The task is to find the pressure at which the lattice parameter c of Zr3Hf2O10 (R-3m) reaches 43.8192 Å, within 0.0200 Å, using TPSS calculations in VASP 6.6.1. Runs are possible at 0, 2, 4 and 6 GPa only, so the answer has to be one of these settings.

Starting at 0 GPa, the calculation gives 44.0535 Å. So far the result is too high, and because pressure usually shortens the lattice parameters, the search moves to 4 GPa. There the calculation gives 43.8296 Å. With this value inside the tolerance, the search stops after two runs.